Identifying a crystal with a specified band gap among crystals that contain sulfur

A search was undertaken among 10 crystals that contain sulfur for a band gap of 1.080 eV, within 0.080 eV. Candidates are treated individually, with PBE in FLEUR MaX-R8.1. Before the present calculations, LDA had been used to relax the crystal structures. The table below gives the known mean atomic mass for every candidate.

| candidate | mean atomic mass (u) |
|---|---|
| CdHgS2 (R-3m) | 94.28 |
| SnS2 (Fd-3m) | 60.94 |
| IrSbS (Pmn2_1) | 115.35 |
| SrLi2GeS4 (I-42m) | 37.80 |
| ZrS (P4/nmm) | 61.64 |
| Mg5SeS4 (I4/mmm) | 32.87 |
| Zn4SeS3 (P3m1) | 54.58 |
| Hg6SeS5 (P3m1) | 120.23 |
| CdS (rock salt) | 72.23 |
| AlAgSeS (R3m) | 61.47 |

For crystals that contain sulfur, a higher mean atomic mass has mostly been accompanied by a smaller band gap in earlier results. This relation is used to direct the search. The first candidate is ZrS, whose band gap comes out as 0.000 eV. The last result is too low, so a crystal with a lower mean atomic mass was taken next: Mg5SeS4, with a mean atomic mass of 32.87 u. It gave 2.622 eV. Joining the last two results by a straight line gives a mean atomic mass of about 49.79 u for the target. Among those left, Zn4SeS3 (54.58 u) is nearest, and its result was 1.887 eV. The last result is too high, so a crystal with a higher mean atomic mass was taken next: AlAgSeS, with a mean atomic mass of 61.47 u. It gave 0.000 eV. The last two results, taken on a straight line, point to a mean atomic mass of approximately 57.53 u. This is best matched among the remaining crystals by SnS2, with 60.94 u. The result was 1.131 eV. This crystal is therefore the one sought, and the search is concluded after five runs.